We search 8 crystals with the Heusler structure for a Debye temperature of 317.0 K, within 9.0 K, running PET-MAD-S 1.6 in UPET 0.3.1 for one candidate at a time.

The candidates and their mean nearest-neighbour distance, as found in earlier calculations, are these:

```
candidate	mean nearest-neighbour distance (Å)
LiAlAg2	2.7244
TiNbMo2	2.7778
Al2CoRu	2.5210
TiTaNb2	2.8543
Ru2SiGe	2.5649
TiAlRu2	2.6214
TaAlRu2	2.6625
LiIn2Rh	2.7964
```

For crystals with the Heusler structure, earlier results show that the Debye temperature is mostly lower where the mean nearest-neighbour distance is larger. We let this guide the search.

1. First up is Ru2SiGe, which gives 497.2 K.
2. The value is above the target. A larger mean nearest-neighbour distance is therefore sought, and LiAlAg2 (2.7244 Å) is calculated next, giving 314.1 K.

That matches the target within the tolerance. This crystal is the one we were looking for.